### Progress on finding the share of Nb replaced by Mo that gives NbB2 (P6/mmm) the wanted density

Using PET-OMAD-S in UPET 0.3.1, we searched for the share of Nb replaced by Mo that brings the density of NbB2 (P6/mmm) to 7.527 g/cm³, with a tolerance of 0.030 g/cm³. Only the settings 0, 33.3, 66.7 and 100 % were available for runs, and no values between them have been computed.

The search opened with a run at 66.7 %, which gave 7.350 g/cm³. That was lower than wanted, but one run could not show which way to go, so we probed at 33.3 % as well and found 7.154 g/cm³. Following a straight line through the previous two results, we expected to meet the target at about 97 %. The closest available setting, 100 %, gave 7.540 g/cm³. The result matches the target of 7.527 g/cm³ within the tolerance, and with three runs made the search was finished.